Matching a prescribed mean nearest-neighbour distance within crystals that contain germanium

This section identifies which of 11 crystals that contain germanium has a mean nearest-neighbour distance of 2.698 Å, within 0.040 Å. The mean nearest-neighbour distance is calculated for one candidate at a time with optB88-vdW in SIESTA.

The table below lists the candidates together with their known mean atomic mass.

```
candidate   structure  mean atomic mass (u)
FeGe           P6/mmm                 64.24
HfWSiGe        P2_1/m                115.76
Si5Ge7             C2                 54.07
Ge7SnTe8           Cm                102.99
Na6ZnGe2         C2/m                 38.73
Hf3Ge3N8           Pm                 61.82
CsGeI2F            Pm                 95.67
ZrHfSiGeO8      I-4m2                 41.54
Zn2GeO4          Cmmm                 38.20
Ni3IrSi3Ge         Pm                 65.65
Ge3N4           I-43d                 39.13
```

For crystals that contain germanium, previous results show a larger mean nearest-neighbour distance in most cases where the mean atomic mass is higher. This relation directs the search.

Calculated first, FeGe has a mean nearest-neighbour distance of 2.490 Å. A result below the target calls for a crystal with a higher mean atomic mass. The next candidate, Ni3IrSi3Ge (65.65 u), gives 2.352 Å. For Ni3IrSi3Ge, the value departs from the target rather than approaching it. The mean atomic mass thus accounts for only part of the variation, and further candidates are needed. Since the result is too low, CsGeI2F is chosen next for its higher mean atomic mass (95.67 u). Its calculation yields 2.710 Å. With its result inside the tolerance, this crystal is the one sought, and no further candidates are examined.